Tuning the transverse strain of YRu2P2 (I4/mmm) by strain along [001] under uniaxial stress

Using VASP with r2SCAN, I determine at which strain along [001] under uniaxial stress the transverse strain of YRu2P2 (I4/mmm) is -0.36 %, to within 0.04 %. The set of settings I can compute is fixed to -2, -1, +1 and +2 %, and no other setting can be checked.

I start at +1 %. The result is -0.19 %. The result so far is too high. Since a crystal that is stretched in one direction usually shrinks across it, I move to +2 %, which gives -0.36 %. This is within the tolerance, so I stop here.